### Finding the share of Si replaced by Ge at which Si (diamond) has the desired density

To find the share of Si replaced by Ge at which Si (diamond) has a density of 2.47 g/cm³ (within 0.08 g/cm³), I ran PBEsol calculations in GPAW 26.7.0. Only 0, 12.5, 50, 87.5 and 100 % are available as settings for the runs.

I started at 0 %, which gives 2.32 g/cm³.

The first result, taken at the outermost setting, was under the target. The search can only move one way from there, so 12.5 % followed, giving 2.73 g/cm³. No available setting hits 2.47 g/cm³ within the tolerance. The target falls between 0 % and 12.5 %, and of these 0 % comes closest with 2.32 g/cm³. Linear interpolation between them puts the target at roughly 5 %.